At which biaxial strain in the (001) plane does the mean nearest-neighbour distance of HfO2 (I4_1/amd) reach 2.0542 Å, within 0.0010 Å? This is determined by calculations with PBEsol in VASP. Only the settings -1, -0.5, 0, +0.5 and +1 % are available for calculation.

Starting at −1 %, a value of 2.0353 Å is found. Because stretching a crystal usually moves its atoms apart, and the value obtained so far is too low, the search was moved to 0 %. This run gave 2.0480 Å. The linear estimate is about +0.49 %. Nearest setting: +0.5 %. Result: 2.0548 Å. This is within the tolerance, and the search ends.